The question is at which share of Si replaced by As the lattice parameter a of Ti3NbSi8 (Amm2) reaches 7.1804 Å, within 0.0060 Å, and PBEsol calculations in VASP 6.6.1 are used to find it. Keep in mind that the available settings are limited to 0, 3.12, 6.25 and 12.5 %.

A first calculation at 0 % comes out at 7.1510 Å. The first run used the setting at the very end of the range, and its result was too low, so the search continued with the settings on the only side left, beginning with 6.25 %. It gave 7.1680 Å.

Drawing a straight line through the two most recent points puts the target near 10.8 %, so the next run is at 12.5 %, the closest setting available, and it yields 7.1984 Å. The target of 7.1804 Å lies between the results for 6.25 % and 12.5 %, which are neighbouring settings, but neither result is within the tolerance. The closest is 6.25 % at 7.1680 Å, and a straight line between the two results would reach the target at about 8.8 %.